Reaching a set density in Pd3Pt5Si8 (Pm) by changing the strain along [001] under uniaxial stress

For Pd3Pt5Si8 (Pm), which strain along [001] under uniaxial stress brings the density to 10.75 g/cm³, within 0.01 g/cm³? We calculate it with PET-OMAD-S, using UPET. The settings we can actually compute are -2, -1, 0, +1 and +2 %, and no others.

We start at -1 % and get 10.72 g/cm³.

So far the result is too low. The physics helps here: stretching a crystal usually lowers its density. Following that, we run -2 % and obtain 10.75 g/cm³. That is within the tolerance, so the search stops here.